# Finding a crystal with a target minimum direct gap among crystals that contain germanium

Our question is which of 13 crystals that contain germanium has a minimum direct gap of 0.530 eV, allowing a tolerance of 0.050 eV. We calculate the minimum direct gap with PBE in FLEUR, one candidate after another. Before these calculations, the crystal structures had already been relaxed with a different method, rVV10. For each candidate the mean atomic mass is known in advance, as the following table shows.

```
candidate,structure,mean atomic mass (u)
GeTe,rock salt,100.11
Ge2SeS,Pmn2_1,64.07
GeSb4Te7,P-3m1,121.07
GeBi2Te4,R-3m,143.00
GeSb2S4,R3m,63.48
GeTe,wurtzite,100.11
MgGe2SnO4,P4mm,44.03
Y2Ge2Te5,P-3m1,106.79
Sc2Ge2Te5,P-3m1,97.02
GeBi2Sb2Se7,P3m1,107.24
Ge2Sb2Te5,P-3m1,114.09
GeSnTe2,Pmn2_1,111.63
GeS,Pnma,52.34
```

For crystals that contain germanium, earlier results suggest that a higher mean atomic mass usually goes together with a smaller minimum direct gap. This gives us a useful hint about which candidate to try next.

The first candidate is GeS, and the calculation gives a minimum direct gap of 1.338 eV.

To bring the value down toward the target, we pick a crystal with a higher mean atomic mass, namely Sc2Ge2Te5 with 97.02 u. It yields 0.836 eV.

From a linear estimate based on the last two results, the target lies at a mean atomic mass of about 124.26 u. Among those left, GeSb4Te7 is nearest (121.07 u) and gives 0.156 eV.

Estimate by straight line: mean atomic mass ≈ 107.84 u. Next GeBi2Sb2Se7 (107.24 u): 0.147 eV.

The rule of thumb did not work for GeBi2Sb2Se7, whose result lies further from the target. The mean atomic mass is evidently not the whole story, and we keep searching. To bring the value up toward the target, we pick a crystal with a lower mean atomic mass, namely GeTe (rock salt) with 100.11 u. It yields 0.504 eV.

So this is the crystal we were looking for, with a result close enough to 0.530 eV. The search took five runs.